### Ta2O5 (Cmmm): finding the strain along [010] under uniaxial stress that gives the wanted minimum direct gap

At what strain along [010] under uniaxial stress does the minimum direct gap of Ta2O5 (Cmmm) reach 4.62 eV, within 0.01 eV? We answer this with HSE06@PBE calculations in GPAW. We did not relax the structures with the same method. That step was done with PBE. Keep the available settings in mind. They are -2, -1, 0, +1 and +2 %, and nothing in between.

The first try is at 0 %, and it gives 4.52 eV.

Too low. We do not yet know which way the setting should move. A second run at +1 % gives 4.57 eV.

From the last two runs, a linear estimate puts the target at about +2.0 %. We take +2 %, the closest available. It gives 4.61 eV.

That falls within the tolerance. We are done after three runs.